Calculations with PBE+D3 in SIESTA 5.4.2, one candidate at a time, are to find which of 12 films with (010) faces has an electron affinity of 3.460 eV within 0.070 eV. The geometries come from an earlier relaxation with PBE.

The table below lists the band gap of every candidate, taken from earlier calculations.

| candidate | crystal structure | film | band gap (eV) |
|---|---|---|---|
| AlInO3(010) | Cc | 12.3 Å | 2.032 |
| AlGa3S6(010) | Cm | 3.7 Å | 1.384 |
| Cs2BrCl(010) | C2/m | 10.2 Å | 4.180 |
| Zn2Cd3TeSe4(010) | Cm | 6.5 Å | 1.771 |
| Au2S3(010) | Fdd2 | 7.2 Å | 0.421 |
| AlGaInAs3(010) | Cm | 6.2 Å | 0.496 |
| GaAlN2(010) | Cm | 7.9 Å | 2.147 |
| Ca2PbO4(010) | Pbam | 19.8 Å | 1.496 |
| ZnCdHgS3(010) | Cm | 6.1 Å | 1.827 |
| GaAlP2(010) | Pmc2_1 | 13.4 Å | 1.407 |
| Cd3TeSeS(010) | Imm2 | 8.8 Å | 1.333 |
| Mg4CdO5(010) | Immm | 6.6 Å | 2.186 |

Earlier results for films with (010) faces show that those with a larger band gap mostly have a smaller electron affinity. The choice of candidate follows this rule.

1. The calculation for Zn2Cd3TeSe4(010), taken first, yields 3.721 eV.
2. Since the result lies above the target, the next candidate should have a larger band gap. The choice is AlInO3(010) (2.032 eV), giving 4.421 eV.
3. The rule of thumb fails for AlInO3(010), whose result moved away from the target, so more than the band gap is at work. The search goes on. Since the result is too high, Mg4CdO5(010) is taken next, with its larger band gap of 2.186 eV. It gives 2.678 eV.
4. This result is too low, so a crystal with a smaller band gap is taken next: GaAlN2(010), with a band gap of 2.147 eV. It gives 3.474 eV.

This crystal is therefore the one sought, found after four runs.